**Search over pressure for a target mean nearest-neighbour distance in Pt (fcc)**

This section follows a search for the pressure that brings the mean nearest-neighbour distance of Pt (fcc) to 2.7651 Å, with a tolerance of 0.0009 Å, based on PBEsol runs in VASP. Runs are available at 0, 1.5, 3, 4.5 and 6 GPa and at no other settings, which means the setting in question can only be one of these.

The initial run is made at 0 GPa and gives 2.7693 Å. It is known that pressure usually brings the atoms closer together. With the current value too high, this pointed the search toward 3 GPa, and the run there gave 2.7600 Å.

From a straight line through the last two runs, the target should be reached at about 1.4 GPa. The next run is therefore made at 1.5 GPa, the nearest setting available, and gives 2.7646 Å. The result is within the tolerance of the target, which concludes the search.